Goal: find which of 11 crystals that contain antimony has a band gap of 0.677 eV, within 0.050 eV. The band gap is calculated for one candidate at a time with HSE03 in VASP. Before these runs, all structures were relaxed using PBE.

Candidates with their known mean atomic mass:

<table>
<tr><th>candidate</th><th>structure</th><th>mean atomic mass (u)</th></tr>
<tr><td>Al2In2SbAs2P</td><td>Pmm2</td><td>73.3</td></tr>
<tr><td>Al4SbAs2P</td><td>Pmm2</td><td>51.3</td></tr>
<tr><td>Zr2CuSbO6</td><td>P4/mmm</td><td>46.4</td></tr>
<tr><td>BSb</td><td>zinc blende</td><td>66.3</td></tr>
<tr><td>LaSb</td><td>rock salt</td><td>130.3</td></tr>
<tr><td>Ga3Sb2P5</td><td>R3m</td><td>60.8</td></tr>
<tr><td>In3SbAs2</td><td>I-4m2</td><td>102.7</td></tr>
<tr><td>Al4Sb3P</td><td>P-43m</td><td>63.0</td></tr>
<tr><td>Al3Sb2As</td><td>P3m1</td><td>66.6</td></tr>
<tr><td>B4Sb3P</td><td>P-43m</td><td>54.9</td></tr>
<tr><td>Ga2InSbAs2</td><td>P3m1</td><td>87.6</td></tr>
</table>

For crystals that contain antimony, earlier calculations found a smaller band gap mostly where the mean atomic mass is higher. The next candidate is picked on that basis.

First candidate: Zr2CuSbO6, with a band gap of 1.522 eV. The value lies above the target. A higher mean atomic mass is called for, and Ga2InSbAs2, at 87.6 u, gives 0.000 eV. Following a straight line through the last two results, a mean atomic mass of about 69.3 u should fit. Al3Sb2As, with 66.6 u, is the nearest remaining and gives 0.666 eV. This is the crystal sought, and the search ends.